This section searches 11 crystals that contain silicon for one with a band gap of 4.523 eV. A deviation of 0.200 eV is allowed. Each candidate is calculated separately with LDA+U in SIESTA. The crystal structures had been relaxed with PBEsol before these calculations. For all candidates, the mean atomic mass is already available. The following table lists it.

```
candidate,structure,mean atomic mass (u)
MgSiO3,R32,20
SnSiO3,R32,39
Li2TiSiO5,P4/nmm,19
Si2SnO6,C222,30
CuSiO3,R32,28
Si2CO6,C222,18
MgSiO3,C2/c,20
CdSiO3,R32,38
ZrSiO4,R-3m,31
TiSi2O6,C222,22
Li4Ti2SiGeO10,P-4m2,21
```

We use a trend to guide the search. For crystals that contain silicon, earlier results link a higher mean atomic mass to a smaller band gap in most cases.

1. The first crystal to be calculated is Si2SnO6. It gives 3.211 eV.
2. This is too low. The next choice is CuSiO3, which has a lower mean atomic mass of 28 u. Its result is 0.000 eV.
3. For CuSiO3, the value went further from the target. This does not fit the rule of thumb. The mean atomic mass alone does not decide the result. I continued the search. Since the value is too low, the search moves to a lower mean atomic mass. The next candidate is Si2CO6, with 18 u. It gives 5.937 eV.
4. Since the value is too high, the search moves to a higher mean atomic mass. The next candidate is TiSi2O6, with 22 u. It gives 4.441 eV.

This crystal meets the target. No further candidates need to be checked.